To find out at which biaxial strain in the (001) plane the density of BiSb3Te5Se (Imm2) equals 7.04 g/cm³ to within 0.01 g/cm³, a series of PET-OMAD-S calculations was run in UPET. Only the settings -0.75, 0, +0.75 and +1.5 % were available for the runs.

The first run, at 0 %, gives 7.12 g/cm³.

Physics gives a clear hint here: stretching a crystal usually lowers its density. With the value too high, the next setting to try was +1.5 %, and it produced 7.01 g/cm³.

Drawing a straight line through the last two results, the target would be reached at about +1.09 %. The closest setting available is +0.75 %, and it gives 7.06 g/cm³.

Neither +0.75 % nor +1.5 % meets the tolerance, although the target of 7.04 g/cm³ lies between their results and the two settings are neighbours. The closest result is 7.06 g/cm³, from +0.75 %. Drawing a straight line between both results gives about +1.05 % for the target.

The following table brings together each of these runs, listed in the order they were done.

| strain (%) | density (g/cm³) |
|---|---|
| 0 | 7.12 |
| 1.5 | 7.01 |
| 0.75 | 7.06 |